Among 13 crystals that contain nickel, the search looks for a shear modulus of 34.77 GPa, within 2.00 GPa. Each candidate receives its own calculation with PET-OMat-S in UPET.

Each candidate already has a calculated volume per atom from earlier work, listed here:

| candidate | structure | volume per atom (Å³) |
|---|---|---|
| InNi4Sb | P-6m2 | 14.0 |
| Ni3Au | Cu3Au type | 12.6 |
| Ni3Au5Sn8 | P-3m1 | 21.0 |
| NiCuRu4 | P-3m1 | 13.2 |
| VNi2 | Immm | 11.4 |
| Ni3Pd3Sn2 | Pmm2 | 14.8 |
| Fe3CoNi | Fmm2 | 11.4 |
| InNiAu2 | Pmmm | 16.9 |
| MnFe3Co2Ni2 | Fmmm | 11.6 |
| NbNiGe | P6_3mc | 14.7 |
| TiNiBi2S6 | R3 | 21.6 |
| Al8Ni6CuPt | Pmmm | 12.5 |
| Ti2NiRuSi2 | R-3m | 15.5 |

The search relies on a trend from earlier results for crystals that contain nickel: where the volume per atom is larger, the shear modulus is mostly lower. NiCuRu4 comes first and gives 110.83 GPa. That is too high, so the next candidate has a larger volume per atom: TiNiBi2S6, with a volume per atom of 21.6 Å³. It gives 23.71 GPa. The last two results, joined by a straight line, point to a volume per atom of about 20.5 Å³. Ni3Au5Sn8 (21.0 Å³) lies nearest and gives 27.41 GPa. The value is too low, so InNiAu2, with a smaller volume per atom of 16.9 Å³, comes next and gives 28.58 GPa. That is too low, so the next candidate has a smaller volume per atom: Ti2NiRuSi2, with a volume per atom of 15.5 Å³. It gives 42.13 GPa. The search ends without a match. The results so far and the rule that guides the search place the wanted crystal at a volume per atom between 15.5 Å³ and 16.9 Å³, but no untried candidate falls in that range. The closest result belongs to InNiAu2, at 28.58 GPa.